For Cu2P2O7 (C2/m), which biaxial strain in the (100) plane gives a volume per atom of 10.93 Å³ within 0.01 Å³? Calculations with PBEsol in VASP decide. Restriction: the setting is limited to -1, -0.5, 0, +0.5 and +1 %.

At -0.5 %, the first run gives 11.00 Å³.

The value is too high. Given that stretching a crystal usually gives it more volume, the appropriate next setting is -1 %. The run with -1 % gives 10.93 Å³.

The result lies within the tolerance around the target 10.93 Å³. The search stops after two runs.